Which pressure gives Pb2TeSe (P4/mmm) a volume per atom of 31.8 Å³, within 0.1 Å³? We address this with PBE calculations in CP2K. Calculations are available only at 0, 1, 2 and 3 GPa.

The initial setting is 0 GPa. It yields 33.3 Å³. The current result is too high. It is known that pressure lowers the volume per atom. This points to 2 GPa, which yields 31.8 Å³. It matches 31.8 Å³ within the tolerance. The search ends after two runs.